Screening crystals that contain aluminium by band gap

Search among 11 crystals that contain aluminium for a band gap of 1.754 eV, within 0.100 eV. Each candidate is calculated separately with PBE+D2, using Quantum ESPRESSO 7.5. Before these calculations, the structures were relaxed with PBE. The candidates, with their known mean atomic mass:

```
candidate,mean atomic mass (u)
AlCo (CsCl type),43.0
Al2GaInO6 (R3),33.5
YAl2Ga3N6 (Cm),36.3
AlGa5In2As6N2 (Cm),67.7
AlGaFe2F10 (C2/m),28.5
AlInO3 (P6_3/mmc),38.0
ScAlO3 (R3),24.0
Al2CuAg (R3m),56.3
Al4Sb3As (Amm2),68.5
AlFeF5 (Immm),25.4
ScAlIn2N4 (Cm),44.7
```

Within crystals that contain aluminium, earlier results show that candidates with a higher mean atomic mass mostly have a smaller band gap. The next candidate is chosen accordingly. The search begins with ScAlO3, which gives 4.393 eV. Since the value exceeds the target, we move to a higher mean atomic mass and take Al2CuAg, whose mean atomic mass is 56.3 u. The result is 0.000 eV. Fitting a straight line to the last two results gives a mean atomic mass of roughly 43.4 u. Of those left, AlCo (43.0 u) is nearest, and its value is 0.000 eV. The last result is too low, so the next candidate has a lower mean atomic mass: AlFeF5, with 25.4 u. It gives 0.554 eV. After four runs, the search stops here. The rule and the results so far place the mean atomic mass of the wanted crystal between 24.0 u and 25.4 u. No untried candidate has a mean atomic mass in that range. The closest value came from AlFeF5, with 0.554 eV.